For Sr2HfTiO6 (P4/mmm), the strain along [100] under uniaxial stress giving a density of 6.184 g/cm³ within 0.006 g/cm³ is sought through SevenNet-0 calculations in SevenNet. The accessible settings are limited to -2, -1, 0, +1 and +2 %.

We start at −2 % and obtain 6.303 g/cm³. Physical reasoning sets the next step: stretching a crystal usually lowers its density. As the value is too high, the search continues at −1 % and obtains 6.273 g/cm³. The linear estimate from the last two runs is about +2.0 %. At +2 %, nearest to it, the result is 6.182 g/cm³. This lies within the tolerance of the target, so the search ends after three runs.

All runs described above are listed below in the order in which they were performed.

| strain (%) | density (g/cm³) |
|---|---|
| −2 | 6.303 |
| −1 | 6.273 |
| 2 | 6.182 |